The aim is to find the strain along [010] under uniaxial stress at which TaWMo2As6 (Cm) has a volume per atom of 18.27 Å³, to within 0.01 Å³. Calculations were performed with PET-MAD-S 1.6 using UPET. The search is restricted to the computed settings, namely -1.5, 0, +1.5 and +3 %.

The run at −1.5 %, the first of the series, gives 18.02 Å³. As stretching a crystal usually gives it more volume, and the value obtained so far was too low, the search continued with +1.5 %. The result was 18.20 Å³. On a straight line through the last two results, the target lies at approximately +2.7 %. At +3 %, the closest available setting, the value is 18.26 Å³. The result is close enough to 18.27 Å³, so no further runs are needed. The search took three runs.

The runs described above are listed in the table below in the order in which they were carried out.

| strain (%) | volume per atom (Å³) |
|---|---|
| −1.5 | 18.02 |
| 1.5 | 18.20 |
| 3 | 18.26 |